The target was a density of states near the Fermi level of 0.452 states/eV per atom for NiSb2 (Pnnm), within 0.020 states/eV per atom, reached by varying the thickness of a film with (010) faces. The calculations used r2SCAN in VASP 6.6.1. The geometries came from an earlier relaxation with PBE. Runs were possible only at 6.4, 9.6, 12.7 and 15.9 Å.

Run 1 was made at 12.7 Å and gave 0.512 states/eV per atom. Since the result was too high and the direction was not yet known, a run at 15.9 Å was added. It returned 0.458 states/eV per atom. This was within the tolerance, and the search for 0.452 states/eV per atom ended after two runs.